Finding the biaxial strain in the (100) plane that gives Zn2Al3InO8 (Cm) a target mean nearest-neighbour distance

To find the biaxial strain in the (100) plane at which Zn2Al3InO8 (Cm) has a mean nearest-neighbour distance of 1.928 Å (within 0.002 Å), I ran a series of PBE calculations in VASP. Calculations can only be run at the following settings: -4.5, -3, -1.5 and 0 %.

At -1.5 %, the calculation gives 1.920 Å. At this point the result is too low. It is known that stretching a crystal usually moves its atoms apart, so the search moves to 0 %. This gives 1.929 Å. This meets the target within the tolerance. The search is complete after two runs.